Strain along [100] under uniaxial stress and the density of GaBSbAs (Pmm2)

The search described here concerns the strain along [100] under uniaxial stress at which the density of GaBSbAs (Pmm2) attains 5.50 g/cm³, allowing a deviation of 0.01 g/cm³. It relies on calculations with PBE, run in VASP 6.6.1. The set of permitted settings comprises -1.5, 0, +1.5 and +3 % and nothing beyond these.

The starting point is 0 %, which gives 5.46 g/cm³.

The result so far is too low. The relation that stretching a crystal usually lowers its density determines the side on which the search continues, and the calculation at -1.5 % yields 5.50 g/cm³. The result is therefore close enough to the target of 5.50 g/cm³, and the search ends after two runs.